Question for this entry: which of the 13 crystals of space group Amm2 reaches a minimum direct gap of 2.0 eV (within 0.2 eV)? Each candidate gets its own PBEsol calculation in GPAW. The formation energy for every candidate is known from previous runs. Here they are:

```
candidate    formation energy (eV/atom)
BaTi2PbO6                       -2.7710
Ba3HfPb2O9                      -2.3137
In2IBr                          -0.6488
KYHf2O6                         -3.2390
Zr3HfO8                         -3.5271
K2TaNbO6                        -2.6664
Al3InAs4                        -0.3613
PbTiO3                          -2.3595
WMoO6                           -2.0858
BaZr2PbO6                       -2.9551
Al3GaSb2As2                     -0.2306
BaHf2PbO6                       -2.9753
ZrHf2SiO8                       -3.1281
```

I go by a trend among crystals of space group Amm2: a higher formation energy usually comes with a smaller minimum direct gap.

For In2IBr, the first candidate, the result is 0.9 eV. That falls short, so I went to a lower formation energy with WMoO6 (-2.0858 eV/atom): 1.5 eV. Linear estimate: formation energy about -3.2833 eV/atom. Nearest remaining: KYHf2O6, -3.2390 eV/atom. Result: 4.4 eV. By a straight line through the last two points, the target lies at a formation energy of about -2.2846 eV/atom. Of the candidates left, Ba3HfPb2O9 is closest with -2.3137 eV/atom. It gives 0.4 eV. The linear estimate from the last two results is a formation energy of about -2.6838 eV/atom. The closest remaining candidate is K2TaNbO6, at -2.6664 eV/atom, which gives 1.9 eV. That matches 2.0 eV within tolerance, so I have my crystal.